Screening crystals that contain scandium for effective electron mass

Which of 9 crystals that contain scandium has an effective electron mass of 0.300 mₑ, to within 0.010 mₑ? The effective electron mass is obtained candidate by candidate from LDA (VWN) calculations in FLEUR. The calculations start from structures that had already been relaxed with r2SCAN.

The table below lists the minimum direct gap of each candidate, taken from earlier calculations.

| candidate | minimum direct gap (eV) |
|---|---|
| Y6ScInN8 (R-3m) | 0.8 |
| YScGaN3 (Imm2) | 1.5 |
| KScTi2O6 (Fm-3m) | 1.1 |
| Sc2GaN3 (I4/mmm) | 0.4 |
| ScInN2 (P4/nmm) | 0.5 |
| Sc3In2N5 (Immm) | 1.0 |
| Y2ScInN4 (Cm) | 1.2 |
| LaLuYScO6 (R3) | 3.8 |
| ScAgF4 (R-3m) | 2.3 |

Earlier calculations on crystals that contain scandium indicate that minimum direct gap and effective electron mass mostly rise together: a larger minimum direct gap usually accompanies a larger effective electron mass. The candidates are chosen accordingly.

For the first candidate, ScAgF4, the calculation gives 0.621 mₑ. Since the result is too high, ScInN2 is chosen next for its smaller minimum direct gap (0.5 eV). Its calculation yields 0.297 mₑ. This crystal is therefore the one sought, and the search ends.